## Finding the strain along [010] under uniaxial stress at which Al4GaP5 (Imm2) has the wanted mean nearest-neighbour distance

At which strain along [010] under uniaxial stress does Al4GaP5 (Imm2) reach a mean nearest-neighbour distance of 2.3853 Å, within 0.0002 Å? We settle this with PBE calculations done in the unnamed plane-wave code. Only the settings -1, -0.5, 0, +0.5 and +1 % are available for runs.

Our first calculation was done at -0.5 %. It gives 2.3802 Å. Our current value was too low. Physics helps here: stretching a crystal usually moves its atoms apart. That fixes the side of the next setting, 0 %, and the run there gave 2.3837 Å. The direction was right, but the step was too short. At +0.5 %, further along, the result is 2.3847 Å. A linear estimate from the two most recent runs gives about +0.80 %. The nearest available setting is +1 %, which yields 2.3853 Å. The value is within the tolerance, and we stopped the search at this point, after four runs in total.